At what share of Cl replaced by Br does HfTiN2Cl2 (P2_1/m) reach a density of 5.64 g/cm³, to within 0.04 g/cm³? I run PBE+D3(BJ) calculations in VASP 6.6.1 to answer that. The available runs cover 0, 25, 50, 75 and 100 %, with nothing in between.

At 25 %, the first run comes out at 5.22 g/cm³. Too low so far, and one point does not show which way to move. A second run at 75 % gives 5.66 g/cm³. It falls within the tolerance, which ends the search after two runs.